Which of 10 crystals of space group I-42m that contain tellurium has a band gap of 0.17 eV, within 0.03 eV? We calculate the band gap with PBEsol in VASP 6.6.1, one candidate at a time.

Earlier calculations provide the following values of the formation energy for the candidates.

```json
[
  {"candidate": "MnIn2SnTe4", "formation energy (eV/atom)": -0.1055},
  {"candidate": "ZnCdHg2Te4", "formation energy (eV/atom)": -0.2604},
  {"candidate": "Zn2GaCuTe4", "formation energy (eV/atom)": -0.3157},
  {"candidate": "Tl2CdGeTe4", "formation energy (eV/atom)": -0.2240},
  {"candidate": "Zn2AlAuTe4", "formation energy (eV/atom)": -0.3166},
  {"candidate": "Zn2AlCuTe4", "formation energy (eV/atom)": -0.3469},
  {"candidate": "AlCd2CuTe4", "formation energy (eV/atom)": -0.3237},
  {"candidate": "ZnAu2SnTe4", "formation energy (eV/atom)": -0.1162},
  {"candidate": "MnIn2PbTe4", "formation energy (eV/atom)": -0.1042},
  {"candidate": "Tl2HgSiTe4", "formation energy (eV/atom)": -0.1764}
]
```

Earlier results for crystals of space group I-42m that contain tellurium show that those with a higher formation energy mostly have a smaller band gap, and this guides the choice of the next candidate.

For Zn2GaCuTe4, the first candidate, the calculated band gap is 0.70 eV. A higher formation energy should bring the value down, so we try Tl2HgSiTe4 (-0.1764 eV/atom) and find 0.17 eV. With this result, the search has found the crystal it needs.